This search looks for an effective electron mass of 1.268 mₑ, within 0.020 mₑ, among 11 crystals that contain selenium. Each candidate is calculated in turn with LDA in GPAW. We used structures relaxed previously with r2SCAN+D3(BJ). For each candidate, the minimum direct gap is known from previous calculations. These values are shown below.

```json
[
  {"candidate": "Hf3SeS5", "structure": "R3", "minimum direct gap (eV)": 1.31},
  {"candidate": "Ga2InSe3", "structure": "Cm", "minimum direct gap (eV)": 0.42},
  {"candidate": "In4TeSeS2", "structure": "Pm", "minimum direct gap (eV)": 0.38},
  {"candidate": "Sn3Se5S", "structure": "P31m", "minimum direct gap (eV)": 0.90},
  {"candidate": "Hf3Se5S", "structure": "R3", "minimum direct gap (eV)": 1.15},
  {"candidate": "In4Se3S", "structure": "C2/m", "minimum direct gap (eV)": 0.33},
  {"candidate": "MoSeS", "structure": "P6_3mc", "minimum direct gap (eV)": 1.51},
  {"candidate": "SeO2", "structure": "Aea2", "minimum direct gap (eV)": 1.85},
  {"candidate": "Sn3Se4S2", "structure": "P3m1", "minimum direct gap (eV)": 0.86},
  {"candidate": "Ga6TeSe5", "structure": "Cm", "minimum direct gap (eV)": 0.61},
  {"candidate": "ZrSeS", "structure": "C2/m", "minimum direct gap (eV)": 0.61}
]
```

Earlier results for crystals that contain selenium show that a larger minimum direct gap mostly goes with a larger effective electron mass. This trend guides the choice of candidates.

ZrSeS is calculated first. The result is 0.566 mₑ. Since the value is below the target, we try MoSeS, with a larger minimum direct gap of 1.51 eV. This gives 0.584 mₑ. The result undershoots. A larger minimum direct gap should help, so we take SeO2 (1.85 eV). It returns 1.258 mₑ. This crystal is therefore the one sought, and the search ends.